### Target minimum direct gap of Cs2HgF4 (I4/mmm) and the corresponding biaxial strain in the (001) plane

We require the biaxial strain in the (001) plane that brings the minimum direct gap of Cs2HgF4 (I4/mmm) to 3.43 eV (tolerance 0.01 eV). Runs were made with the unnamed plane-wave code at the LDA level. The settings that can be calculated are -3, -1.5, 0, +1.5 and +3 %. Values in between cannot be run.

Starting at 0 %, the value obtained is 3.46 eV.

The result exceeds the target, but one run cannot show the trend. A second run at -1.5 % gives 3.43 eV. The result is within tolerance of the target of 3.43 eV, and the search closes here.